## Which of the crystals that contain iron has the wanted longitudinal speed of sound

Among 10 crystals that contain iron, one with a longitudinal speed of sound of 8.00 km/s, within 0.10 km/s, is sought. Calculations with PBE in the unnamed code are run one candidate at a time. All candidates have a known mean atomic mass. The table gives these values.

| candidate | mean atomic mass (u) |
|---|---|
| La2FeBiO6 (R-3) | 63.86 |
| FeSi (P2_13) | 41.97 |
| AlGaFe2 (P4/mmm) | 52.10 |
| VFeB2 (Amm2) | 32.10 |
| FePt3 (Cu3Au type) | 160.27 |
| Fe4N (Pm-3m) | 47.48 |
| FePd3 (Cu3Au type) | 93.78 |
| Fe5Ni4Pt (Pmmm) | 70.91 |
| Al2FeCo (Heusler) | 42.19 |
| YFeO3 (cubic perovskite) | 38.55 |

For crystals that contain iron, earlier results link the mean atomic mass and the longitudinal speed of sound. A higher mean atomic mass mostly means a lower longitudinal speed of sound. The choice of candidates follows this rule.

VFeB2 is the first candidate. It gives 9.16 km/s. This is too high, so the next candidate has a higher mean atomic mass: La2FeBiO6, with 63.86 u. It gives 4.67 km/s. The last two results, on a straight line, put the target near 40.31 u in mean atomic mass. The nearest remaining candidate, FeSi (41.97 u), gives 7.99 km/s. This crystal meets the target. The search took three runs.